We want to find the biaxial strain in the (001) plane at which Ga4As3P (Amm2) has a maximum zone-centre phonon frequency without LO shift of 332.96 cm⁻¹, allowing 2.00 cm⁻¹ either way. Each run is a calculation with PBEsol in the unnamed plane-wave code. Runs are available at -3, -1.5, 0, +1.5 and +3 % and at no other settings.

Our starting point is 0 %, which gives 339.96 cm⁻¹. We are above the target, so we need a second point to see the trend. At −1.5 % we get 347.29 cm⁻¹. A linear estimate from the last two runs points to about +1.4 %. The nearest setting available is +1.5 %, and there the result is 332.20 cm⁻¹. We are now close enough to the target of 332.96 cm⁻¹, and the search is complete after three runs.